Search for the biaxial strain in the (0001) plane that gives CdH2O2 (P-3m1) the wanted volume per atom

The aim is to find the biaxial strain in the (0001) plane at which CdH2O2 (P-3m1) has a volume per atom of 9.870 Å³ (within 0.010 Å³), using PBE+D3(BJ) calculations carried out with Quantum ESPRESSO 7.5. Only the settings -2.4, -1.6, -0.8 and 0 % were accessible in the calculations.

The search begins at 0 %, where the result is 10.062 Å³.

The value obtained so far is too high. Since stretching a crystal usually gives it more volume, the next run uses -0.8 %, which gives 9.970 Å³.

A linear estimate from the last two points puts the target near -1.67 %, so the next run is at -1.6 %, the closest available setting. It yields 9.874 Å³.

Since this is within the tolerance, no further runs are needed, and the search is complete after three runs.

The table below collects every run from the preceding text, in the order of execution.

| strain (%) | volume per atom (Å³) |
|---|---|
| 0 | 10.062 |
| -0.8 | 9.970 |
| -1.6 | 9.874 |